### Searching crystals that contain magnesium for a target minimum direct gap

Which of 12 crystals that contain magnesium has a minimum direct gap of 1.401 eV, within 0.100 eV? The minimum direct gap is calculated with TPSS in VASP 6.6.1, one candidate at a time. The geometries come from an earlier relaxation with r2SCAN.

The table gives the known mean atomic mass for every candidate.

```
candidate   structure  mean atomic mass (u)
MgZn2Se3         Imm2                 65.33
Mg6Te4SeS          P3                 63.94
LaMgAlO4         I4mm                 36.31
MgSiP2O8         Amm2                 20.19
MgCd2HgS4          Cm                 72.24
MgZnO2           P3m1                 30.42
MgZnO2             Cm                 30.42
K2BaMgP2O8      P-3m1                 30.70
Y2MgP2Br2         R3m                 60.55
Mg5SeS4          Imm2                 32.87
LaMgInO4         I4mm                 48.86
Mg3Zn2O5         C2/m                 28.37
```

For crystals that contain magnesium, earlier results link a higher mean atomic mass mostly to a smaller minimum direct gap. The next candidate is picked accordingly. The first run, for MgZnO2 (P3m1), gives 1.833 eV. Too high. Next is LaMgAlO4, whose mean atomic mass is higher (36.31 u). Result: 2.896 eV. The result for LaMgAlO4 moved away from the target, against the rule of thumb, so mean atomic mass is not all that counts. The search continues. To come down, the search turns to a higher mean atomic mass: Y2MgP2Br2 (mean atomic mass 60.55 u) yields 1.390 eV. The answer is Y2MgP2Br2, at 1.390 eV, found in three runs.